The share of Se replaced by Te at which HfSeS (C2/m) reaches a target mean nearest-neighbour distance

Using r2SCAN+D3(BJ) in VASP, we look for the share of Se replaced by Te at which the mean nearest-neighbour distance of HfSeS (C2/m) comes to 2.641 Å, with a tolerance of 0.004 Å. Our runs are limited to the settings 0, 25, 50, 75 and 100 %.

We begin with a run at 75 %, which gives 2.622 Å.
The value lies below the target. Since a single run does not tell us the direction, we try 100 % next and obtain 2.643 Å.
Since the value is within the tolerance, the search ends.
By interpolation between the runs, the value of exactly 2.641 Å corresponds to about 97.6 %.